**The minimum direct gap of films with (100) faces and the choice of a candidate**

Calculations with PBEsol in VASP 6.6.1, made for one candidate at a time, are to find which of 12 films with (100) faces has a minimum direct gap of 2.828 eV, within 0.090 eV. From earlier calculations, the mean nearest-neighbour distances of the candidates are as follows.

| candidate | crystal structure | film | mean nearest-neighbour distance (Å) |
|---|---|---|---|
| BAsO4(100) | I-4 | 4.5 Å | 1.4886 |
| TiO2(100) | rutile | 6.9 Å | 1.8691 |
| In5As4P(100) | I-4m2 | 8.6 Å | 2.5942 |
| La2Si3N4O3(100) | P-42_1m | 3.9 Å | 1.7990 |
| La2Zn2SbPO2(100) | – | 8 Å, P at the surface | 2.3600 |
| Ag2S(100) | Cmcm | 4.6 Å | 2.3547 |
| Sc3AlN4(100) | I4/mmm | 6.6 Å | 2.1075 |
| Ga2AsP(100) | Pmn2_1 | 7.9 Å | 2.3590 |
| Zn4CdSe4S(100) | Imm2 | 4.0 Å | 2.3450 |
| ZrGeO4(100) | Cmmm | 6.5 Å | 1.8871 |
| PbSnS2(100) | C2/m | 20.6 Å | 2.6911 |
| AlIn2N3(100) | Cmc2_1 | 10.2 Å | 1.9648 |

For films with (100) faces, previous results indicate that the minimum direct gap is mostly smaller where the mean nearest-neighbour distance is larger. The search uses this to select candidates.

The first candidate is La2Si3N4O3(100), whose minimum direct gap comes out as 2.703 eV. Since the value is too low, BAsO4(100) is chosen next for its smaller mean nearest-neighbour distance of 1.4886 Å. It yields 2.829 eV. The value matches 2.828 eV within the tolerance, so this is the crystal sought.